# Finding the biaxial strain in the (001) plane that gives Sr2MgCd3Bi2Sb2 (Cm) the wanted volume per atom

The question here is at which biaxial strain in the (001) plane the volume per atom of Sr2MgCd3Bi2Sb2 (Cm) reaches 32.1 Å³, within 0.1 Å³. I answer it with calculations using r2SCAN in the unnamed code. The calculations can be set up at -1.6, -0.8, 0, +0.8 and +1.6 %, and at no other settings.

The first run, at 0 %, gives 31.5 Å³.

The value so far is too low. Since stretching a crystal usually gives it more volume, the next run moves to +0.8 %, which gives 31.8 Å³.

A linear estimate from the last two points puts the target near +1.60 %. I run at +1.6 %, the closest setting, and get 32.1 Å³.

This lies within the tolerance of the target, so the search ends here.

The runs described so far are listed below in the order in which they were done.

\begin{tabular}{lr}
\hline
strain (\%) & volume per atom (Å³) \\
\hline
0 & 31.5 \\
0.8 & 31.8 \\
1.6 & 32.1 \\
\hline
\end{tabular}